### On the biaxial strain in the (010) plane required for a given strain normal to the plane of ZrHf2Ti2N5 (Cm)

This section seeks the biaxial strain in the (010) plane that brings the strain normal to the plane of ZrHf2Ti2N5 (Cm) to 1.079 % within 0.100 %, using a series of PBE calculations in VASP. The set of settings at which calculations were possible is limited to -2.4, -1.2, +1.2 and +2.4 %.

The starting point is +1.2 %, for which the calculation returns −0.560 %.

Given that the present result is too low, and given that a crystal that is stretched in a plane usually gets thinner across it, the appropriate next setting is −2.4 %. It gives 1.110 %.

With this result inside the tolerance, the search is complete after two runs.

The runs, when interpolated, suggest that the value would equal 1.079 % exactly at about −2.33 %.